Among 14 crystals that contain tin, one with an effective hole mass of 0.66 mₑ, within 0.05 mₑ, is wanted. The calculations are done with r2SCAN+D3(BJ) in the unnamed plane-wave code, candidate by candidate.

We start from the band gap of each candidate, which earlier calculations have already provided:

```
candidate   structure  band gap (eV)
Zn2GeSnAs4        I-4          0.570
ZnSnO2         P2_1/m          1.186
BaSnF4         P4/nmm          3.901
MgSn3O4          Pmm2          0.590
Sn4Se7S          P3m1          0.999
GeSnSe2S2        P3m1          0.322
PtSnSe2S2          Pm          0.948
HfSn2SeS5        P3m1          1.072
MgSnO2         P2_1/m          2.068
PtSn3S8         P-3m1          1.617
CdSnP2          I-42d          0.857
MgSnO2           Imma          2.018
Sn4TeS7          Fmm2          0.531
Pt3SnS8         P-3m1          1.040
```

In earlier results for crystals that contain tin, the band gap and the effective hole mass mostly rise together, so a larger band gap points to a larger effective hole mass. This guides the choice.

A first calculation for MgSn3O4 gives 0.59 mₑ.

The value lies below the target. We therefore choose a crystal with a larger band gap, namely CdSnP2 (0.857 eV), which gives 0.16 mₑ.

Against the rule of thumb, CdSnP2 took us further from the target. The band gap is clearly not the only factor, so the search continues. Since the result is below the target, we look for a larger band gap. PtSn3S8, at 1.617 eV, gives 0.64 mₑ.

The search ends here, as this crystal matches what we were looking for.